Determination of the biaxial strain in its plane at which WMo2S6 (single layer) attains a specified electron affinity

At what biaxial strain in its plane does the electron affinity of WMo2S6 (single layer) reach 4.581 eV, within 0.040 eV? Calculations with PBE in GPAW are used to answer this. Runs can be performed only at 0, +1.2, +2.4 and +3.6 %.

The first calculation, at +1.2 %, yields 4.474 eV. Since the result is too low and its trend with the setting is not yet known, a further run follows at +2.4 %, with 4.653 eV. Settings +1.2 % and +2.4 %, which are neighbours, give results either side of 4.581 eV, and neither lies within the tolerance, so no setting is found. The closest result is that of +2.4 %, namely 4.653 eV. A straight-line estimate puts the target at about +1.9 %.